Calculations with PBE in the unnamed plane-wave code are used to find the pressure at which Cd4SnTe2S3 (I4mm) has a volume per atom of 25.0 Å³. A deviation of up to 0.1 Å³ is accepted. A run can be set up at 0, 0.5, 1 and 1.5 GPa, but not at any other setting.

The first setting is 0 GPa, and it gives 25.3 Å³.

The current result is too high, and pressure lowers the volume per atom. The search therefore continues with 0.5 GPa, which gives 25.0 Å³.

This is within the tolerance. The search is complete.